This study seeks the biaxial strain in the (110) plane that brings the volume per atom of HfN (zinc blende) to 14.84 Å³, within 0.02 Å³, by means of PET-MAD-S 1.6 calculations with UPET 0.3.1. Calculations could be carried out only at -1, 0, +1 and +2 %.

A first calculation is made at 0 %, giving 14.66 Å³.

The value obtained so far is too low. Since stretching a crystal usually gives it more volume, the next run used +1 %, which gave 14.83 Å³. The value thus meets the target of 14.84 Å³ within the stated tolerance, and the search ends here after two runs.